### Finding the isotropic strain that gives YN (rock salt) a chosen pressure

At which isotropic strain does the pressure of YN (rock salt) come to 6.67 GPa? The tolerance is 0.60 GPa. To answer this, I ran r2SCAN calculations in the unnamed code. Runs are possible only at the following settings: -3, -2.5, -2, -1.5, -1 and -0.5 %.

The first calculation is at -0.5 %. The result is 2.63 GPa.

So far the result is too low. Since compressing the lattice raises the pressure, the next setting should be -2 %. The run with -2 % gives 11.66 GPa.

The last two runs define a straight line. This line reaches the target at roughly -1.17 %. The run at the nearest setting, -1 %, gives 5.44 GPa.

The target lies between the results at -2 % and -1 %. So the next run is at -1.5 %, between them. It gives 8.45 GPa.

The settings -1.5 % and -1 % are neighbours. The target of 6.67 GPa lies between their results. Neither result is within the tolerance. The closest one is -1 %, with 5.44 GPa. A straight line between the two results reaches the target at about -1.20 %.